For SiSn (Pmma), we seek the biaxial strain in the (100) plane that yields a minimum optical phonon frequency of 73.64 cm⁻¹ to within 0.90 cm⁻¹, by means of PET-MAD-S 1.6 calculations in UPET. The search is restricted to the discrete settings -3.6, -2.4, -1.2 and 0 %.

A first run is performed at 0 % and gives 78.84 cm⁻¹.
The starting setting lay at the end of the available range and produced a value that was too high. Only settings on one side are thus admissible, and -2.4 %, tested next, gives 71.50 cm⁻¹.
The last two runs, joined by a straight line, indicate a setting of about -1.7 %. The nearest available choice is -1.2 %, returning 75.82 cm⁻¹.
The target of 73.64 cm⁻¹ is bracketed by the neighbouring settings -2.4 % and -1.2 %, but both results lie outside the tolerance. The best available setting is -2.4 %, which gives 71.50 cm⁻¹, and a straight-line interpolation puts the target at approximately -1.8 %.